For Sb (R-3m), we look for the biaxial strain in the (10-10) plane that gives a mean nearest-neighbour distance of 2.9050 Å within 0.0010 Å. Each run is a calculation with PBEsol in VASP. Runs are available at -2.25, -1.5, -0.75 and 0 % and at no other settings.

The run at 0 % serves as a starting point and gives 2.9329 Å.

It is known that stretching a crystal usually moves its atoms apart. With the present value too high, the search therefore continues with -0.75 %, and the result is 2.9247 Å.

The last two runs suggest, by a linear estimate, a setting of about -2.55 %. The closest one available is -2.25 %, and it yields 2.9049 Å.

With this value the target of 2.9050 Å is met within the tolerance, and the search is finished.